I am looking for a crystal among 10 crystals that contain silicon whose minimum direct gap is 4.46 eV, within 0.20 eV. Each candidate is calculated in turn with PBE+U in SIESTA.

The following table shows the mean nearest-neighbour distance of the candidates, as obtained in earlier calculations.

| candidate | structure | mean nearest-neighbour distance (Å) |
|---|---|---|
| ZrSi3O8 | P3m1 | 1.6554 |
| SiO2 | P3_121 | 1.6388 |
| TiSiO4 | Cmmm | 1.8465 |
| SiGeO4 | Cmmm | 1.8326 |
| TiSiO4 | Cmcm | 1.6892 |
| SiCO4 | F-43m | 1.4191 |
| HfSi2SnO8 | Immm | 1.8650 |
| SiCO4 | I-4 | 1.4443 |
| Si2GeSnO8 | Immm | 1.8507 |
| ZrSiO4 | F-43m | 1.6978 |

The choice is guided by earlier results for crystals that contain silicon. In these, crystals with a larger mean nearest-neighbour distance mostly have a smaller minimum direct gap. The calculation for TiSiO4 (Cmmm), the first candidate, gives 1.40 eV. Too low, so I pick SiO2, whose mean nearest-neighbour distance is smaller at 1.6388 Å. Its result is 6.00 eV. The last two results, on a straight line, call for a mean nearest-neighbour distance near 1.7083 Å. ZrSiO4 comes closest with 1.6978 Å and gives 5.26 eV. The result is above the target. I turn to a crystal with a larger mean nearest-neighbour distance, SiGeO4 (1.8326 Å), which gives 2.20 eV. Summary after four runs: the search found no crystal. With 4.46 eV as the target, the search rule and the results in hand place the wanted mean nearest-neighbour distance between 1.6978 Å and 1.8326 Å, and no remaining candidate has a value there. The closest result was 5.26 eV, for ZrSiO4.